This search asks which of 11 crystals that contain tin reaches an effective electron mass of 0.62 mₑ, within 0.02 mₑ. The effective electron mass is computed for a single candidate at each step, with SCAN in GPAW. Structural relaxation was done in a separate step with r2SCAN, ahead of these calculations. Earlier calculations give the band gap of each candidate, listed below.

```
candidate,structure,band gap (eV)
Cs2SnBr6,Fm-3m,1.8
Cs2SnF6,Fm-3m,6.6
BaZr2SnO6,I-42m,3.0
SnPbO3,cubic perovskite,2.2
CsSnI3,cubic perovskite,0.4
SiSn3O8,Immm,2.2
Hf2SnO6,P-3m1,3.2
WSnO5,Pmc2_1,1.0
WSnO5,I4mm,2.6
Si3SnO8,P3m1,3.9
Cs2SnCl6,Fm-3m,3.2
```

In earlier results for crystals that contain tin, band gap and effective electron mass mostly rise together: a larger band gap tends to mean a larger effective electron mass.

The search begins with BaZr2SnO6, which gives 0.51 mₑ.

We need to go up, so we try a larger band gap: Hf2SnO6 at 3.2 eV, which gives 0.61 mₑ.

This is close enough, so the search ends with this crystal after two runs.